## Locating a target value of maximum zone-centre phonon frequency without LO shift among crystals of space group P4/mmm

This section describes a search among 14 crystals of space group P4/mmm for a maximum zone-centre phonon frequency without LO shift of 582.47 cm⁻¹ (tolerance 20.00 cm⁻¹). Candidates were calculated sequentially with PET-MAD-S 1.6+D3(BJ) in UPET.

The volume per atom of each candidate, as known from earlier calculations, is listed in the table below.

```
candidate   volume per atom (Å³)
SrCa2SbN                    24.1
Li2MgCdF6                   14.1
CsKF2                       23.2
Rb2BaZnF6                   20.0
Na2CdCl2F2                  23.3
Na4SrSe2F2                  26.0
ScAlN2                       9.8
BaCaTi2O6                   11.9
Ba2HfPbO6                   15.1
Li2MgHgF6                   15.1
Rb2CdCl2F2                  26.7
SrLi4Se2F2                  21.3
SrCa2AsN                    22.6
ScAl2F9                     13.3
```

Previous results for crystals of space group P4/mmm show a general tendency for the maximum zone-centre phonon frequency without LO shift to be lower when the volume per atom is larger, and candidates were chosen with this in mind.

The first calculation, for Rb2CdCl2F2, yields a maximum zone-centre phonon frequency without LO shift of 354.15 cm⁻¹. Since the result is too low, a candidate with a smaller volume per atom was selected, namely Rb2BaZnF6 (20.0 Å³), which gives 570.73 cm⁻¹. This crystal meets the requirement, and no further candidates were examined.